# A search for a wanted elastic constant C11 among crystals of space group P3m1 that contain nitrogen

The task is to find, among 8 crystals of space group P3m1 that contain nitrogen, a crystal with an elastic constant C11 of 309 GPa. The tolerance is 8 GPa. The calculations use MACE-MPA-0 in MACE, one candidate at a time.

The formation energy of every candidate is known from earlier calculations. It is shown below.

```
candidate,formation energy (eV/atom)
MnSnPN,-0.002
MgSiN2,-0.883
AlSbAsN,-0.049
MgGeN2,-0.447
MgSnN2,-0.302
TiAlN2,-1.396
CrMoCN,-0.208
Hf3Al2MoN2,-0.864
```

Among crystals of space group P3m1 that contain nitrogen, a higher formation energy mostly goes with a lower elastic constant C11. Earlier results show this. We use it to choose the next candidate.

The search begins with MgGeN2, which gives 227 GPa. This is below the target. A lower formation energy should help. Hf3Al2MoN2 has a formation energy of −0.864 eV/atom, and its result is 245 GPa. The value lies below the target. So the next candidate should have a lower formation energy. We take MgSiN2, whose formation energy is −0.883 eV/atom. The result is 234 GPa. MgSiN2 did not bring the value closer to the target. The rule of thumb fails in this case. So the formation energy does not settle everything. We go on with the search. Since the result is too low, the next candidate has a lower formation energy. It is TiAlN2, whose formation energy is −1.396 eV/atom. The calculation gives 309 GPa. The result lies within the tolerance. So this is the crystal sought.